For 14 crystals of space group P4/mmm, the effective electron mass is computed one by one with r2SCAN using VASP, until a value of 0.26 mₑ within 0.03 mₑ is found. Values of the band gap are available for all candidates from earlier calculations. They are set out in the following table.

```
candidate,band gap (eV)
CsLaSi2O6,2.1
HfGeSO2,0.8
HfSnSO2,0.9
SrHf2SnO6,3.5
MgZrAl2O6,2.3
ScAl2BiO6,2.7
KHf2InO6,0.5
Sr2HfSnO6,3.5
LuMgNO,1.3
KHf2BiO6,2.7
SrMgO2,2.5
LiHf2AlO6,0.4
HfPbSO2,1.8
CaZr2PbO6,3.4
```

Earlier results for crystals of space group P4/mmm show that a larger band gap mostly goes with a larger effective electron mass. This is used to guide the choice of candidates. For SrHf2SnO6, the first candidate, an effective electron mass of 0.85 mₑ is calculated. Too high a value calls for a smaller band gap, and LuMgNO, with 1.3 eV, is calculated next, yielding 0.24 mₑ. Accordingly, LuMgNO is the crystal sought, its value of 0.24 mₑ meeting the target of 0.26 mₑ.